The question considered here is which strain along [0001] under uniaxial stress brings the mean nearest-neighbour distance of Hg5Se4S (R3m) to 2.623 Å, to within 0.001 Å. It is answered by calculations in VASP with PBEsol. Runs were possible at -2, -1, 0, +1 and +2 % only, and the discussion below is confined to these settings.

The search begins at 0 %, where the result is 2.626 Å. At -1 %, the calculation gives 2.623 Å. This setting was selected because the preceding value was too high and because stretching a crystal usually moves its atoms apart. The deviation from the target is within the tolerance. The search is accordingly complete after two runs.